Tuning the mean nearest-neighbour distance of PtSi2SnC2 (Imm2) by strain along [100] under uniaxial stress

We search for the strain along [100] under uniaxial stress that brings the mean nearest-neighbour distance of PtSi2SnC2 (Imm2) to 2.003 Å within 0.001 Å, using PBE in CP2K 2026.2. Runs are available at -1, 0, +1 and +2 % and at no other setting.

The search begins at 0 %, which gives 2.009 Å. It is known that stretching a crystal usually moves its atoms apart. As the present result is too high, the search continues with -1 % and finds 2.003 Å. With this the search reaches 2.003 Å within the tolerance and stops.